The aim was to find which of 12 crystals that contain aluminium has a volume per atom of 12.69 Å³, within 0.60 Å³. Candidates were calculated one after another using SevenNet-0 in SevenNet 0.13.0. The following table lists the mean atomic mass, which is known for every candidate.

```
candidate             mean atomic mass (u)
Sc4AlInN6 (C2/m)                     33.81
Al2CdS4 (I-4)                        42.09
Al6Co2Pt2RhRu (I4mm)                 72.82
AlSn (WC type)                       72.85
GaAlSb2 (Pmc2_1)                     85.06
AlCu2Ag2 (I4mm)                      73.96
TiAl (WC type)                       37.42
Al7As2P3N2 (Cm)                      32.83
YAlGa6N8 (C2/m)                      40.39
YAl3N4 (P3m1)                        28.23
Al5Co3Ru2 (P-6m2)                    51.38
Al5InAs6 (Cm)                        58.27
```

Among crystals that contain aluminium, a higher mean atomic mass mostly goes with a larger volume per atom, according to earlier results. We use this to guide the search.

We started with AlCu2Ag2, which gave 14.99 Å³. With the result above the target, we turned to Al6Co2Pt2RhRu, whose mean atomic mass of 72.82 u is lower. It yielded 13.28 Å³. It is therefore the crystal that was looked for. The search required two runs.